**Finding the share of Zn replaced by Mg that gives Zn2TeSe (I-42d) a wanted formation energy**

For Zn2TeSe (I-42d), we search for the share of Zn replaced by Mg that yields a formation energy of -0.751 eV/atom, allowing a deviation of 0.020 eV/atom. Each trial is a calculation with PBEsol in VASP. The calculations, however, can only be carried out at 0, 25, 50, 75 and 100 %, and at no other settings.

The search opens with a run at 100 %, and the result is -1.010 eV/atom.

An extreme setting was used for the first run, and the value it produced is too low. This leaves settings on one side only, and the natural next step is 75 %. That run gives -0.878 eV/atom.

A straight line through the last two runs reaches the target at about 51 %. The nearest available setting is 50 %, and there the result is -0.755 eV/atom.

With this result inside the tolerance, the search stops, having taken three runs in total.